The strain along the line at right angles to a shortest lattice vector under uniaxial stress is sought at which Bi2I3Br3 (single layer) has a band gap of 2.686 eV, to within 0.002 eV. The band gap is calculated with PBE using VASP. Calculations are available only at the following settings: 0, +1.2, +2.4 and +4.8 %.

Starting at +4.8 %, the calculation returns 2.605 eV.

The first run used the extreme setting at one end of the available range, and its value was already too low. Only settings on one side of it could therefore raise the value, and the next run used +1.2 %, which gave 2.681 eV.

Moving further in the same direction, the next run at 0 % gives 2.692 eV, since the last step was not sufficient.

The search ends without a match. The settings 0 % and +1.2 % are adjacent, and their results bracket the target of 2.686 eV, yet both fall outside the tolerance. The closest result, 2.681 eV, belongs to +1.2 %. A straight line between the two results meets the target at approximately +0.7 %.